The task is to find, among 13 crystals of space group P6_3/mmc, a crystal whose longitudinal speed of sound is 7.97 km/s. A deviation of 0.20 km/s is allowed. The calculations use PET-MAD-S 1.6 in UPET, one crystal after another.

From earlier calculations, each candidate has a known mean nearest-neighbour distance. The table gives them.

| candidate | mean nearest-neighbour distance (Å) |
|---|---|
| Nb2BP | 2.3560 |
| HfTiSi | 2.6826 |
| LaAl3C3 | 2.1354 |
| CuScO2 | 1.8958 |
| CaLaSn | 3.2879 |
| V4SiC3 | 2.0990 |
| Ta3Al3C5 | 2.0785 |
| Ti2SiN | 2.2313 |
| SrPdP | 2.6865 |
| HfNb2C | 2.4299 |
| Si | 2.3564 |
| BaIn2P2 | 2.7708 |
| WMo2N3 | 2.1688 |

Earlier results for crystals of space group P6_3/mmc show that those with a larger mean nearest-neighbour distance mostly have a lower longitudinal speed of sound. We use this to choose the next candidate. The first candidate is Nb2BP. Its longitudinal speed of sound comes out as 7.43 km/s. Too low. We move to a smaller mean nearest-neighbour distance and choose Ti2SiN (2.2313 Å). This gives 8.15 km/s. This matches the target of 7.97 km/s, so this crystal is the answer.